# Searching crystals of space group P3m1 that contain selenium for a wanted minimum direct gap

Among 12 crystals of space group P3m1 that contain selenium, I'm looking for one whose minimum direct gap comes to 2.566 eV, within 0.080 eV. Method: HSE06 in the unnamed plane-wave code, one candidate per run. The crystal structures were relaxed with PBE beforehand.

The candidates, with their mean atomic mass, which is known already:

| candidate | mean atomic mass (u) |
|---|---|
| Zn4Hg4SeS7 | 85.5 |
| Cd2TeSe | 107.8 |
| MgZnSe2 | 61.9 |
| GeSn2Te2Se | 107.4 |
| MgZn3Se2S2 | 55.3 |
| ZnSn2Te2Se | 106.2 |
| Sn2PbTe2Se | 129.8 |
| MgHgTeSe | 107.9 |
| LiInTeSe | 82.1 |
| Zn2TeSe | 84.3 |
| CdHgTeSe | 129.9 |
| Zn2SeS | 60.4 |

Among crystals of space group P3m1 that contain selenium, a higher mean atomic mass has mostly gone with a smaller minimum direct gap in earlier results, so the search uses that as a guide.

I started with Zn2SeS, which gives a minimum direct gap of 2.456 eV. Too low. Going to a lower mean atomic mass, I picked MgZn3Se2S2 (55.3 u), which gives 2.549 eV. This crystal fits the target of 2.566 eV. The search ends here.